Which of 12 crystals that contain germanium has a formation energy of −0.48 eV/atom within 0.09 eV/atom is determined by SevenNet-0 calculations in SevenNet, one candidate at a time. The table lists the mean nearest-neighbour distance of the candidates, taken from earlier calculations.

```
candidate           mean nearest-neighbour distance (Å)
HfSi5Ge2C4 (P3m1)                                 1.989
Hf3Ge3N8 (P-6)                                    1.917
HfGeO4 (C2/m)                                     1.854
Ti3CoPd2Ge3 (Amm2)                                2.492
PdPt3Ge4 (Pm)                                     2.530
Li2MgGeO4 (C2/m)                                  1.986
NiPd2IrGe2 (P-4m2)                                2.450
SiGe3 (R3m)                                       2.437
GeSnO3 (Amm2)                                     1.979
TiGeSn2O8 (Cmm2)                                  1.966
GeSnO4 (C2)                                       1.827
Pt4Si3Ge (P2_1/m)                                 2.444
```

Among crystals that contain germanium, a larger mean nearest-neighbour distance has mostly gone with a higher formation energy in earlier results. The search uses this as a guide.

First, Li2MgGeO4 is calculated: −2.14 eV/atom. Too low, so we move to a larger mean nearest-neighbour distance: Ti3CoPd2Ge3, with 2.492 Å, gives −0.71 eV/atom. The result is too low. Next is PdPt3Ge4, whose mean nearest-neighbour distance is larger (2.530 Å), giving −0.49 eV/atom. This lies within tolerance, so this crystal is the one sought.